Which thickness of a film with (110) faces gives CdSe (zinc blende) a mean nearest-neighbour distance of 2.600 Å, within 0.002 Å? We address this with PBEsol calculations in Quantum ESPRESSO 7.5. Calculations are available only at 4.3, 8.6, 12.9 and 17.2 Å.

Our first run uses 4.3 Å and returns 2.563 Å. The first run used a setting at one end of the range and gave a value that is too low. Only settings on one side remain. The next run therefore uses 12.9 Å, which gives 2.599 Å. With this result inside the tolerance, the search stops.